Among 12 crystals with the rock-salt structure, we search for one whose density of states near the Fermi level is 0.72 states/eV per atom within 0.02 states/eV per atom. The candidates are calculated one by one with AM05, using Quantum ESPRESSO.

The table below lists the mean atomic mass of each candidate, which is already known.

```
candidate  mean atomic mass (u)
BiSe                        144
TaC                          96
TaN                          97
ScSe                         62
ZnTe                         96
VC                           31
SbSe                        100
ScSb                         83
ScAs                         60
BiTe                        168
ScN                          29
ScS                          39
```

Earlier results suggest a useful rule for crystals with the rock-salt structure: those with a higher mean atomic mass mostly have a higher density of states near the Fermi level. The search followed this rule. The search begins with ScAs. Its density of states near the Fermi level is 0.14 states/eV per atom. Too low, so we move to a higher mean atomic mass. The candidate BiSe has 144 u and gives 0.72 states/eV per atom. This is the crystal we were looking for, so the search ends here.